**Finding the right pressure for a chosen density in Al2GaCu2 (P3m1)**

We look for the pressure that gives Al2GaCu2 (P3m1) a density of 5.86 g/cm³, within 0.02 g/cm³. Each run is a MACE-MPA-0 calculation in MACE. Runs were possible at a fixed set of settings only. These were 0, 2, 4, 6 and 8 GPa.

A first calculation at 4 GPa gives 5.77 g/cm³.

The current value is too low. Here the physics helps, since pressure raises the density. The next setting is therefore 6 GPa. It gives 5.86 g/cm³.

That is within the tolerance, and the search ends.